# Electronic permittivity across crystals that contain scandium: locating a match

Here 8 crystals that contain scandium are searched for an electronic permittivity of 4.91, within 0.20. PBEsol runs in the unnamed plane-wave code take them one after another. Earlier calculations give the band gap of each candidate:

| candidate | structure | band gap (eV) |
|---|---|---|
| Ca2ScTaO6 | Fm-3m | 3.2 |
| Sc4InN5 | I4/m | 0.9 |
| MgSc2HfO6 | R3 | 4.6 |
| Y2ScAg3O6 | C2/m | 2.4 |
| ScAl2InO6 | Cm | 3.2 |
| Sc3AlInN5 | R3m | 0.8 |
| Sc4AlGaN6 | C2/m | 0.6 |
| ScGa5N6 | P3m1 | 2.0 |

For crystals that contain scandium, a larger band gap has mostly come with a lower electronic permittivity in earlier results, and the choice uses this.

The first candidate is ScGa5N6. Its electronic permittivity comes out as 6.17. The last result is above the target, so the search moves to a larger band gap. Y2ScAg3O6, with 2.4 eV, gives 5.46. Above target, so Ca2ScTaO6 is chosen for its larger band gap of 3.2 eV. It yields 4.77. With this result, the crystal sought is identified.